The question was which of these 10 crystals that contain zinc has a transverse speed of sound of 1.895 km/s, give or take 0.030 km/s. I ran the candidates one by one with PET-MAD-S 1.6 in UPET.

These are the volumes per atom from earlier calculations, one per candidate.

| candidate | structure | volume per atom (Å³) |
|---|---|---|
| Zn4CdSe2S3 | R3m | 22.0 |
| Zn3Hg2SeS4 | Imm2 | 22.6 |
| CsYZnTe3 | Cmcm | 36.6 |
| MgZn6HgS8 | P3m1 | 20.7 |
| ZnAg2SnSe3S | Cm | 25.4 |
| Zn2Cd3HgS6 | P3m1 | 23.5 |
| ZnSiBi2 | R3m | 31.0 |
| Zn2Cd4Te5Se | Pmm2 | 31.8 |
| ZnCd4Te5 | R3m | 33.8 |
| ZnCdAsI | R3m | 30.9 |

Earlier results help here. For crystals that contain zinc, those with a larger volume per atom mostly show a lower transverse speed of sound. So the volume per atom guides the search.

1. I started with ZnCd4Te5, which gave 1.541 km/s.
2. The value was too low, so the next candidate needed a smaller volume per atom. ZnAg2SnSe3S has 25.4 Å³. Its result was 1.679 km/s.
3. Too low. Next was Zn3Hg2SeS4, with a smaller volume per atom of 22.6 Å³. The result was 1.908 km/s.

Zn3Hg2SeS4 comes out at 1.908 km/s, which meets the target. That took three runs.